Aim: the share of Si replaced by Ge that brings the mean nearest-neighbour distance of Si (Ia-3) to 2.46 Å, within 0.01 Å. Method: PBE in CP2K 2026.2. The set of settings I can compute is fixed to 0, 12.5, 50, 87.5 and 100 %, and no other setting can be checked.

I begin with a run at 100 % and obtain 2.49 Å. 87.5 % is my second choice: the first run sat at one end of the available settings and returned a value that was too high, so the remaining options all lie on one side. The run with 87.5 % gives 2.46 Å. This is close enough to 2.46 Å, so no further run is needed.